Target: a minimum direct gap of 3.607 eV, within 0.060 eV, among 11 crystals that contain sulfur. Candidates are run one by one with M06-SX in VASP. The structures used here were relaxed with r2SCAN in advance.

Known mean atomic masses of the candidates:

```
candidate   structure  mean atomic mass (u)
Al2Au2SeS3         C2                    78
PtS          P4_2/mmc                   114
Be2AlCuS4       I-42m                    30
Al2Ag2SeS3         C2                    56
Be2GaCuS4       I-42m                    35
ZnS          wurtzite                    49
Ga4SeC2S          I-4                    52
In4SeC2S          I-4                    74
Na2Al2SeS3         C2                    34
Al4SeC2S          I-4                    30
Be2InCuS4       I-42m                    41
```

Earlier results for crystals that contain sulfur show that those with a higher mean atomic mass mostly have a smaller minimum direct gap. This guides the choice here.

Na2Al2SeS3 is run first and yields 4.672 eV. Too high. Next comes Al2Ag2SeS3, with a higher mean atomic mass of 56 u, giving 3.123 eV. The last two results, on a straight line, call for a mean atomic mass near 49 u. ZnS comes closest with 49 u and gives 3.581 eV. This is the crystal that was sought, and the search ends.